At which pressure does the mean nearest-neighbour distance of Rb6BiAs (P4/mmm) reach 3.5753 Å, within 0.0200 Å? Calculations with PBE in Quantum ESPRESSO 7.5 answer this. The calculations can be done at 0, 1.5, 3, 4.5 and 6 GPa only.

The first run, at 0 GPa, gives 3.8207 Å.

The current result is too high. Because pressure usually brings the atoms closer together, the search turned to 1.5 GPa, which gave 3.6774 Å.

A straight line through the last two runs reaches the target at about 2.6 GPa. The nearest available setting is 3 GPa. It gives 3.5831 Å.

This is close enough to the target of 3.5753 Å. The search stops here.